Identifying a crystal with a specified band gap among crystals that contain gallium

Which of 11 crystals that contain gallium has a band gap of 1.3 eV, to within 0.1 eV? To answer this, candidates are calculated one after another with r2SCAN, using VASP. All calculations start from structures that had previously been relaxed with PBEsol. Each candidate's mean atomic mass, known beforehand, is given in the following table.

```
candidate            mean atomic mass (u)
Al2GaInSb4 (Cm)                        91
AlGa2InO6 (R3)                         38
AlGaInBiSb4 (I-4)                     113
GaInBiAs (Pmm2)                       117
Mg6ScAl2GaO12 (Pm)                     23
AlGaIn4P6 (P1)                         62
Al3GaSb3P (Cm)                         68
Al3Ga4As6P (I-4m2)                     60
Al3Ga2In3As6P2 (Pm)                    67
Li2Ga2SeS3 (Cm)                        41
Mn2GaCo4Si (P4/mmm)                    55
```

Earlier results for crystals that contain gallium show that those with a higher mean atomic mass mostly have a smaller band gap, and this guides the choice of candidates.

The first candidate is GaInBiAs, whose band gap comes out as 0.0 eV. As the value is too low, the search moved to a lower mean atomic mass, taking Al3GaSb3P (68 u). The outcome was 0.8 eV. A straight line through the last two results places the target at a mean atomic mass of about 37 u. Of the remaining candidates, AlGa2InO6 comes nearest, at 38 u, and it gave 3.4 eV. Joining the last two results by a straight line gives a mean atomic mass of about 62 u for the target. Among those left, AlGaIn4P6 (62 u) is nearest, and its result was 1.5 eV. From a linear estimate through the last two points, a mean atomic mass of about 65 u is expected to meet the target. Al3Ga2In3As6P2, with 67 u, lies closest, and it gave 1.3 eV. This identifies the crystal sought, and no further candidates need to be examined.